## Search over share of Ge replaced by Sn for a wanted lattice parameter b of SiGe (Pm)

Here the share of Ge replaced by Sn is varied until the calculated lattice parameter b of SiGe (Pm) lies within 0.020 Å of 4.206 Å. All runs use PBEsol in CP2K. No runs can be made between the listed settings, which are 0, 25, 50, 75 and 100 %.

The search begins at 0 %, where the calculation gives 3.957 Å. With the starting setting at the edge of what is available and its result below the target, the search can only proceed in one direction. It moves to 25 %, where the calculation returns 4.036 Å. Following a straight line through the previous two runs, the target should lie near 79 %. The nearest setting that can be used is 75 %, and it yields 4.197 Å. With this, the target of 4.206 Å is met within the tolerance, and no further runs are needed.